At which pressure does the minimum direct gap of BaAlGeH (P3m1) reach 1.214 eV, within 0.005 eV? Calculations with PBE+D3(BJ) in VASP answer this. Calculations are available only at the following settings: 0, 2, 4 and 8 GPa.

A first run at 0 GPa yields 1.186 eV. Since the first run already sat at one end of the range of settings and its value was too low, the remaining candidates all lie on one side of it. Of these, 4 GPa comes next, and it gives 1.240 eV. From a straight line through the two most recent results, the target lies at about 2.1 GPa. So the next run is at 2 GPa, the nearest available setting. It gives 1.211 eV. The search therefore ends after three runs, since the result is within the tolerance.